Finding the biaxial strain in the (110) plane at which YN (rock salt) reaches a target volume per atom

Using PBEsol in VASP, we search for the biaxial strain in the (110) plane at which the volume per atom of YN (rock salt) equals 14.49 Å³ within 0.03 Å³. The settings you can choose from are -1.6, -0.8, 0, +0.8 and +1.6 %, and nothing in between can be run.

At 0 %, the first calculation gives 14.31 Å³. At this point the result is too low, and stretching a crystal usually gives it more volume. The search therefore continues with +0.8 %, which yields 14.48 Å³. That meets the target of 14.49 Å³ within the tolerance, and the search ends.